Searching among crystals of space group Immm for a given formation energy

Which of 11 crystals of space group Immm reaches a formation energy of -0.967 eV/atom, within 0.100 eV/atom? To answer this, the formation energy is calculated with PBEsol in VASP, one candidate after another. Already known for each candidate is the mean atomic mass, which the following table lists.

```
candidate   mean atomic mass (u)
Fe2MoB4                     35.8
Li5BrCl4                    25.6
HfSi3O8                     32.6
Mg5Zn2Se7                   57.5
Zr3SiO8                     35.8
CoNi5Pt2                    92.8
CuBiO2                      76.1
Co2NiCu2                    60.7
SnPb2TeSe2                 136.4
Zr2VC3                      44.9
Ag2Mo                      103.9
```

Among crystals of space group Immm, a higher mean atomic mass has mostly gone together with a higher formation energy in earlier results, which provides a guide for the search.

1. Starting with Ag2Mo, the calculation gives a formation energy of 0.597 eV/atom.
2. The result is too high, so a candidate with a lower mean atomic mass is needed, and Mg5Zn2Se7, at 57.5 u, gives -1.007 eV/atom.

This crystal thus meets the target of -0.967 eV/atom, which concludes the search.